The task is to find which of 13 crystals that contain antimony has a maximum zone-centre phonon frequency without LO shift of 410.8 cm⁻¹, within 20.0 cm⁻¹. For this, the maximum zone-centre phonon frequency without LO shift of one candidate after another is calculated with PET-OMAD-S, using UPET. From earlier calculations, the mean nearest-neighbour distance is already available for every candidate. These values are shown below.

| candidate | structure | mean nearest-neighbour distance (Å) |
|---|---|---|
| Li4Sb3Br3 | Cm | 2.6096 |
| In3CuSb2Te2 | P-4m2 | 2.7196 |
| ZrIrSb | half-Heusler | 2.7259 |
| AlGa3SbP3 | Pmm2 | 2.4030 |
| TaSbO5 | I4mm | 1.9009 |
| Ga3Sb2P | Imm2 | 2.4561 |
| In4SbAs2P | I-42m | 2.6087 |
| Sn3Sb2Te6 | C2/m | 3.0434 |
| ScAl2Sb3 | P-6m2 | 2.8412 |
| B5Sb4As | R3m | 2.1981 |
| In2SbAs | R3m | 2.6869 |
| GaBSbAs | P3m1 | 2.2655 |
| NiSb | NiAs type | 2.5668 |

For crystals that contain antimony, the mean nearest-neighbour distance and the maximum zone-centre phonon frequency without LO shift have mostly moved in opposite directions in earlier results: a larger mean nearest-neighbour distance went with a lower maximum zone-centre phonon frequency without LO shift. The next candidate is chosen on this basis.

The search is started with In3CuSb2Te2. Its maximum zone-centre phonon frequency without LO shift comes out as 181.6 cm⁻¹. The value is too low. The next candidate is therefore Ga3Sb2P, whose mean nearest-neighbour distance of 2.4561 Å is smaller, and 340.2 cm⁻¹ is found for it. A linear estimate from the last two results gives a mean nearest-neighbour distance of about 2.3388 Å for the target. Among those left, AlGa3SbP3 is nearest with 2.4030 Å. It gives 411.2 cm⁻¹. The target, 410.8 cm⁻¹, is met within the tolerance, so the search ends with this crystal after three runs.